This entry records a search for the biaxial strain in the (0001) plane at which Si3N4 (P6_3/m) attains an in-plane stress of 8.163 GPa to within 0.800 GPa, using PET-MAD-S 1.6 in UPET 0.3.1. Calculations for this entry are available only at -1.5, -0.75, +0.75 and +1.5 %.

The first run, at -1.5 %, gives -8.380 GPa. So far the result is too low. It is known that more stretching needs more tensile stress, so +0.75 % is the natural next step, and it gives 3.978 GPa.

A straight line through the last two runs reaches the target at about +1.51 %. The nearest available setting is +1.5 %, which gives 7.909 GPa. With this the result falls inside the tolerance, so no further runs are needed.

Below, the same runs are set out one per row, following the order in which they were made.

```
strain (%),in-plane stress (GPa)
-1.5,-8.380
0.75,3.978
1.5,7.909
```